Screening of crystals of space group I4/mmm for a prescribed elastic constant C33

Using GPAW and PBE, the elastic constant C33 is calculated for candidates from a set of 13 crystals of space group I4/mmm, one at a time, until a value within 20 GPa of 141 GPa is found.

For each candidate, the formation energy from earlier calculations is as follows.

```
candidate,formation energy (eV/atom)
K2MgI4,-1.38
Ga3SbS4,-0.29
SrGe2,-0.18
VAl3,-0.29
NbRe2,-0.02
Sr4Sb2O,-1.57
Cd3Br4F2,-1.25
CsRb3H2Br2,-0.96
Li2PdH4,-0.30
NbW2,-0.07
WMo2,-0.01
LiAl3,-0.09
Zr3TiH8,-0.55
```

For crystals of space group I4/mmm, earlier results indicate that formation energy and elastic constant C33 mostly rise together: a higher formation energy goes with a higher elastic constant C33. This relation is used to select candidates.

The first candidate is Cd3Br4F2. Its elastic constant C33 is 82 GPa. Below target. Selecting a higher formation energy: CsRb3H2Br2, formation energy -0.96 eV/atom, result 25 GPa. The outcome for CsRb3H2Br2 does not follow the rule of thumb, so formation energy cannot be the only relevant quantity. The search continues with the remaining candidates. To raise the result, Zr3TiH8 is chosen, whose formation energy is higher (-0.55 eV/atom). Its value is 137 GPa. This is the crystal that was looked for. No further candidates are examined.